The question is which thickness of a film with (11-20) faces gives ZrMoN2 (P-6m2) a density of states near the Fermi level of 0.68 states/eV per atom, within a tolerance of 0.01 states/eV per atom. Each step is a calculation with PBEsol, carried out in Quantum ESPRESSO. Because runs can only be performed at 4.4, 5.9, 7.4 and 8.8 Å, the question comes down to choosing among these settings.

To begin with, a run at 8.8 Å gives 0.49 states/eV per atom.

Since the opening run was already at an extreme setting and fell short, the search could only move in one direction from there. It turned next to 7.4 Å, which yields 0.61 states/eV per atom.

Heading the right way but not yet far enough, the search pushes on to 5.9 Å, where the result is 0.68 states/eV per atom.

That falls inside the tolerance, which brings the search to a close.